The aim here is to find the biaxial strain in the (0001) plane at which NaAlO2 (R-3m) attains a mean nearest-neighbour distance of 2.0283 Å, to within 0.0030 Å. The answer comes from calculations with PBE+D3, run in SIESTA. Calculations are available only at the following settings: -2.4, -1.2, 0, +1.2 and +2.4 %.

The first run, at 0 %, gives 2.0433 Å. It is well established that stretching a crystal usually moves its atoms apart. As the current result was too high, the setting −1.2 % was the sensible next choice, and it returned 2.0300 Å. The value is acceptably close to 2.0283 Å, and no further runs are required.